Which of these 14 crystals that contain cadmium has an effective electron mass of 0.616 mₑ, within 0.020 mₑ? The effective electron mass is calculated for one candidate at a time with PBEsol in FLEUR MaX-R8.1. The structures come from an earlier relaxation with PBE.

From earlier calculations, we already know the band gap of every candidate. The table lists them.

| candidate | structure | band gap (eV) |
|---|---|---|
| Ca2MgCdF8 | Pmm2 | 4.6 |
| ZnCdTe2 | R3m | 0.5 |
| Zn2CdHgS4 | P3m1 | 0.6 |
| Cd2TeS | P-4m2 | 0.3 |
| Zn2CdSe3 | P3m1 | 0.6 |
| Cd2SnF6 | Cmmm | 2.0 |
| Sr3CdF8 | Pm-3m | 4.6 |
| CsCdF3 | cubic perovskite | 3.1 |
| Sc2CdO4 | spinel | 2.7 |
| CdTe | wurtzite | 0.5 |
| ZnCdTeSe | P3m1 | 0.5 |
| SrCdF4 | P4/mmm | 3.8 |
| Zn4CdS5 | I-4m2 | 1.6 |
| MgCdS2 | R-3m | 1.3 |

The choice is guided by earlier results for crystals that contain cadmium. There, crystals with a larger band gap mostly had a larger effective electron mass.

For Zn2CdSe3, the first candidate, the calculation gives 0.063 mₑ.

Since the result is too low, we turn to Ca2MgCdF8, which has a larger band gap (4.6 eV). It gives 0.605 mₑ.

This is the crystal we were looking for, so the search stops here.